Among 9 crystals that contain copper, we look for one with an elastic constant C33 of 181.55 GPa, to within 7.00 GPa. Each candidate is calculated in turn with PBEsol, using the unnamed plane-wave code. The following table lists the formation energy for each candidate, taken from earlier calculations.

| candidate | formation energy (eV/atom) |
|---|---|
| Cu3AgO2 (R-3m) | −0.33 |
| Ta2Al5Cu (P4/mmm) | −0.20 |
| SrCu2SiS4 (I-42m) | −0.93 |
| Al2CuAu (P3m1) | −0.09 |
| TiCuW (P4/nmm) | −0.14 |
| AlCu2W (P4/mmm) | 0.04 |
| TiAl2Cu (P-6m2) | −0.25 |
| InCuSe2 (P-4m2) | −0.40 |
| CuPdSn (I4/mmm) | −0.30 |

For crystals that contain copper, earlier results suggest that where the formation energy is higher, the elastic constant C33 is mostly higher as well. That points us toward the next candidate. For Ta2Al5Cu, the first candidate, the elastic constant C33 is 256.51 GPa. Since the value is too high, we pick a candidate with a lower formation energy. That is InCuSe2, at −0.40 eV/atom, which yields 81.34 GPa. A straight line through the last two results puts the target at a formation energy of about −0.29 eV/atom. Of the remaining candidates, CuPdSn comes nearest (−0.30 eV/atom), and it gives 177.13 GPa. This crystal satisfies the requirement, and we can stop after three runs.